Choosing the biaxial strain in the (001) plane that gives GeO2 (rutile) a target density

Problem: at which biaxial strain in the (001) plane does the density of GeO2 (rutile) reach 6.01 g/cm³, within 0.01 g/cm³? We answer this with PET-OMAD-S calculations in UPET 0.3.1. Calculations are available only at the following settings: -1.6, -0.8, 0, +0.8 and +1.6 %.

We begin at -1.6 % and obtain 6.29 g/cm³. The value so far is too high. Because stretching a crystal usually lowers its density, the next setting should lie on the side this indicates, so we try -0.8 %. It gives 6.22 g/cm³. A straight line through the last two runs reaches the target at about +1.60 %. The nearest available setting is +1.6 %, which gives 6.01 g/cm³. Since this result is within the tolerance of the target, no further run is needed.